Goal: find the strain along [001] under uniaxial stress that gives TiPd3 (Cu3Au type) a basal-plane Drude plasma energy of 2.662 eV, to within 0.005 eV. Method: r2SCAN in the unnamed plane-wave code. The setting is limited to a fixed set. It can take -1.6, -0.8, +0.8 and +1.6 %, and nothing in between.

The first run is at -1.6 %. It gives 2.729 eV.

The first run used the setting at one end of the range, and its value came out too high. Only settings on one side remain, so -0.8 % is next. It gives 2.695 eV.

Right direction, too short a step. Next run: +1.6 %. Result: 2.637 eV.

A straight line through the last two runs reaches the target at about +0.57 %. The nearest available setting is +0.8 %. It gives 2.660 eV.

This meets the target of 2.662 eV. The search took four runs.